# Finding the biaxial strain in the plane normal to [001] that gives SiC (zinc blende) the wanted pressure

For SiC (zinc blende), the task is to tune the biaxial strain in the plane normal to [001] until the pressure is 4.0 GPa to within 0.7 GPa. The calculations were done with PBE in the unnamed plane-wave code. Runs are limited to -2.5, -1.5, +1 and +2 %, and no other settings are available.

The first run, at +1 %, gives -2.8 GPa.

The value so far is too low. Since stretching a crystal lowers the pressure in it, the next setting to try is -1.5 %, which gave 4.5 GPa.

Good enough, as it's inside the tolerance, and the search ends there.

Between the calculated settings, interpolation puts exactly 4.0 GPa at around -1.33 %.